Finding the biaxial strain in the (0001) plane that gives Ba2BiSbO6 (R-3) the right in-plane stress

The aim here is to find the biaxial strain in the (0001) plane at which the in-plane stress of Ba2BiSbO6 (R-3) reaches -1.04 GPa, within 0.20 GPa. Calculations with HSE06 in VASP provide the answer. Because runs can only be performed at -1, -0.5, +0.5 and +1 %, the question comes down to choosing among these settings.

Starting at +1 %, the calculation returns 2.28 GPa.

So far the result is too high. Physics offers a guide here: more stretching needs more tensile stress. Following that hint, the next run uses -0.5 % and yields -1.16 GPa. The result sits close enough to the target to count as a hit, and the search finishes after two runs.